The target is a volume per atom of 13.671 Å³, with a tolerance of 0.300 Å³, among 16 crystals of space group P4/mmm that contain oxygen. Each candidate is calculated separately with SCAN in VASP 6.6.1.

The following list gives the mean atomic mass of each candidate, known in advance.

```
candidate,mean atomic mass (u)
BaGe2PbO6,59
Ca2TiNbO6,32
MgZrAl2O6,27
TiAl2PbO6,41
Hf2InAgO6,68
SrZr2PbO6,57
BaSrHf2O6,68
Ba2LaNbO6,60
Al2SnPbO6,48
SrCaSn2O6,46
Ti2SnPbO6,52
CaZrAl2O6,28
Ba2HfReO6,74
Ba2NbSbO6,59
Sr2HfTiO6,50
Zr2Hf2O,111
```

The choice follows a trend seen in earlier results for crystals of space group P4/mmm that contain oxygen: those with a higher mean atomic mass mostly have a larger volume per atom as well.

First up is TiAl2PbO6. Its volume per atom comes out at 9.863 Å³.

The last result lies below the target. Going to a higher mean atomic mass, the choice is Ba2HfReO6 with 74 u, giving 13.726 Å³.

That is within the tolerance, so this crystal is the one being looked for.